We search 9 crystals that contain nitrogen for a density of 8.591 g/cm³, within 0.100 g/cm³, calculating one candidate at a time with r2SCAN in VASP 6.6.1. For all candidates, the mean atomic mass is known in advance:

```json
[
  {"candidate": "Ti4TaC2N3", "structure": "R3m", "mean atomic mass (u)": 43.85},
  {"candidate": "LaY3N4", "structure": "Pm-3m", "mean atomic mass (u)": 57.71},
  {"candidate": "Zr2HfTi3N6", "structure": "Cm", "mean atomic mass (u)": 49.05},
  {"candidate": "Ga5In3N8", "structure": "P3m1", "mean atomic mass (u)": 50.32},
  {"candidate": "ScGaN2", "structure": "R-3m", "mean atomic mass (u)": 35.67},
  {"candidate": "Nb2RuN3", "structure": "P-62m", "mean atomic mass (u)": 54.82},
  {"candidate": "CN", "structure": "Pnnm", "mean atomic mass (u)": 13.01},
  {"candidate": "SiGe5N8", "structure": "Pm", "mean atomic mass (u)": 35.95},
  {"candidate": "In2BiN", "structure": "P4/nmm", "mean atomic mass (u)": 113.16}
]
```

Earlier results for crystals that contain nitrogen show that those with a higher mean atomic mass mostly have a higher density. This trend guides the choice of candidates.

The first candidate is SiGe5N8, with a density of 4.968 g/cm³. This lies below the target. With its higher mean atomic mass of 113.16 u, In2BiN is calculated next and gives 8.560 g/cm³. With a result inside the tolerance, this is the crystal sought, found after two runs.